Which of the crystals of three elements has the wanted minimum direct gap

We look for a minimum direct gap of 2.0 eV, within 0.1 eV, among 9 crystals of three elements. Each candidate gets its own r2SCAN+D3(BJ) calculation in VASP 6.6.1. The geometries used here were relaxed with r2SCAN first.

Each candidate's mean atomic mass is already available. The table shows it:

| candidate | mean atomic mass (u) |
|---|---|
| Cd2SnO4 (Imma) | 58.22 |
| Al3Sb2P (Imm2) | 59.24 |
| CsSbF6 (R-3) | 46.08 |
| RbBSe3 (P2_1/c) | 66.64 |
| Al3GaSb4 (R3m) | 79.71 |
| CuInS2 (I-42d) | 60.62 |
| Rb3K3Bi2 (P-6m2) | 98.96 |
| SiGeO4 (P-42_1m) | 27.45 |
| MgZnO2 (R3m) | 30.42 |

Earlier work on crystals of three elements links mean atomic mass to minimum direct gap. A higher mean atomic mass mostly comes with a smaller minimum direct gap. The choice of candidates follows this. The search begins with Al3GaSb4. The result is 0.9 eV. The result is below the target, so we pick a crystal with a lower mean atomic mass. This is RbBSe3, with 66.64 u. It yields 2.0 eV. This crystal is the one we were looking for. The search ends after two runs.